### SrCrO2 (P4/mmm): the biaxial strain in the (100) plane required for a specified density

To locate the biaxial strain in the (100) plane giving a density of 5.289 g/cm³ (within 0.010 g/cm³) for SrCrO2 (P4/mmm), a series of HSE06 calculations was run in VASP. The grid of settings comprised -1, 0, +1 and +2 % only.

A first calculation was made at 0 % and gave 5.208 g/cm³. The value obtained so far was too low. Since stretching a crystal usually lowers its density, the next run used -1 %, which gave 5.290 g/cm³. This was within the tolerance, and the search ended.